### Mean nearest-neighbour distance of As (R-3m) as a function of number of layers

Search for the number of layers that brings the mean nearest-neighbour distance of As (R-3m) to 2.538 Å, within 0.001 Å. The values are calculated with rev-vdW-DF2 in VASP. Only the following settings are available: 1, 2, 3 and 4 layers.

Start at 1 layer. Result: 2.505 Å.

A value that is too low at an end setting leaves one direction open. The search takes that direction. 3 layers gives 2.538 Å. The result is close enough to the target 2.538 Å. No further run is needed.